To find the biaxial strain in the (0001) plane at which Pd6Si2Ge (P-6) has a mean nearest-neighbour distance of 2.4862 Å (within 0.0020 Å), I ran a series of PBEsol calculations in CP2K. The available settings are limited to -3, -1.5, 0, +1.5 and +3 %, so the answer has to be taken from among these.

At 0 %, the calculation gives 2.4815 Å. At this point the result is too low. It is known that stretching a crystal usually moves its atoms apart, so the search moves to +3 %. This gives 2.4906 Å. Linearly, the target would be reached at about +1.5 %. The nearest setting available is +1.5 %, and it yields 2.4855 Å. This meets the target within the tolerance. The search is complete after three runs.

The full set of runs, in the order in which they were carried out, is given below.

| strain (%) | mean nearest-neighbour distance (Å) |
|---|---|
| 0 | 2.4815 |
| 3 | 2.4906 |
| 1.5 | 2.4855 |